The aim is to find the strain along [0001] under uniaxial stress at which Mg3Zn2CdSe3S3 (P31m) has a mean nearest-neighbour distance of 2.404 Å, within 0.001 Å. The mean nearest-neighbour distance is calculated with PBEsol in the unnamed plane-wave code. Calculations are available only at -2.4, -1.2, 0, +1.2 and +2.4 %.

At -1.2 %, the first run yields 2.407 Å. The value so far is too high. Since stretching a crystal usually moves its atoms apart, the next setting is -2.4 %, which gives 2.404 Å. This meets the target of 2.404 Å within the tolerance, and no further runs are needed.